Screening crystals of four elements for a target maximum zone-centre phonon frequency without LO shift

Which of these 13 crystals of four elements has a maximum zone-centre phonon frequency without LO shift of 1198.2 cm⁻¹, within 20.0 cm⁻¹? I calculated the maximum zone-centre phonon frequency without LO shift one candidate at a time with SevenNet-l3i5+D3(BJ) in SevenNet.

Here is the mean nearest-neighbour distance for each candidate, taken from earlier calculations.

| candidate | structure | mean nearest-neighbour distance (Å) |
|---|---|---|
| Ba2SrZr3O9 | P4/mmm | 2.27 |
| ScGaIn2O6 | R3 | 2.04 |
| ZrTiPb2O6 | Amm2 | 2.03 |
| ZrTiPb2O6 | Pmm2 | 2.05 |
| InCu2BSe4 | I-4 | 2.23 |
| Bi2Sb2Te3Se3 | Cm | 2.90 |
| NaCdBO3 | C2/c | 1.73 |
| Zn3CdHg2S6 | Cm | 2.40 |
| HfSn2Se5S | Cm | 2.65 |
| Ca2TiSiO6 | P4/mmm | 1.97 |
| Ga3In5Te3Se5 | Cm | 2.61 |
| TiSnPb2O6 | Pmm2 | 2.07 |
| LaLuNb2O8 | I-4 | 1.98 |

For crystals of four elements, previous results show the maximum zone-centre phonon frequency without LO shift is mostly lower where the mean nearest-neighbour distance is larger. We use this to pick the next candidate. Candidate 1 is ScGaIn2O6, with a maximum zone-centre phonon frequency without LO shift of 614.8 cm⁻¹. The result is below the target, so the next candidate should have a smaller mean nearest-neighbour distance. NaCdBO3 has 1.73 Å and comes out at 1195.3 cm⁻¹. This result fits, so this crystal is the answer and the search ends.